Which of 8 crystals of space group C222 has a degree of spin polarisation near the Fermi level of 37.2 % within 2.0 %? To answer this, the degree of spin polarisation near the Fermi level was calculated candidate by candidate using PBE in VASP.

Known values of the mean atomic mass for the candidates are as follows.

| candidate | mean atomic mass (u) |
|---|---|
| ZnFeSn8 | 107.09 |
| Nb2MnSi6 | 45.47 |
| Cr2MoSn6 | 101.36 |
| Hf2CoPd3Si4 | 84.75 |
| HfV2O6 | 41.82 |
| TiCr2Ga6 | 63.36 |
| TiCr2Ge6 | 65.29 |
| Hf2CoPt3Si4 | 111.35 |

Among crystals of space group C222, a higher mean atomic mass has mostly gone with a lower degree of spin polarisation near the Fermi level in earlier results, and the selection was made accordingly.

Starting with Nb2MnSi6, the degree of spin polarisation near the Fermi level comes out as 51.2 %.

Too high. Moving to a higher mean atomic mass, the next candidate is TiCr2Ga6 (63.36 u), which yields 38.4 %.

This crystal meets the criterion, and the search stops here.